For NbWSe2S2 (single layer), the biaxial strain in its plane required to bring the mean nearest-neighbour distance to 2.455 Å, within 0.001 Å, was established by a series of PBEsol calculations with GPAW. Runs can be performed only at the settings -1.5, -0.75, 0, +0.75 and +1.5 %, and no intermediate values are accessible.

The search was started at 0 %, where 2.451 Å was found. The value obtained so far was too low. Since stretching a crystal usually moves its atoms apart, the search moved to +1.5 %, which gave 2.459 Å. Linear estimation from the last two runs gives approximately +0.75 %. The calculation was therefore performed at +0.75 %, the nearest setting available, and gave 2.455 Å. This meets the target: at +0.75 %, a value of 2.455 Å is obtained, close to 2.455 Å, after three runs.